For Si3GeSn2 (Imm2), which biaxial strain in the (001) plane brings the volume per atom to 23.61 Å³, within 0.06 Å³? We calculate it with LDA, using CP2K. The settings we can actually compute are -2, -1, 0, +1 and +2 %, and no others.

We start at 0 % and get 23.86 Å³. So far the result is too high. The physics helps here: stretching a crystal usually gives it more volume. Following that, we run −2 % and obtain 23.30 Å³.

From the last two runs, a straight line gives about −0.9 %. Closest available is −1 %, which gives 23.58 Å³. That lands within the tolerance around the target 23.61 Å³, and we stop.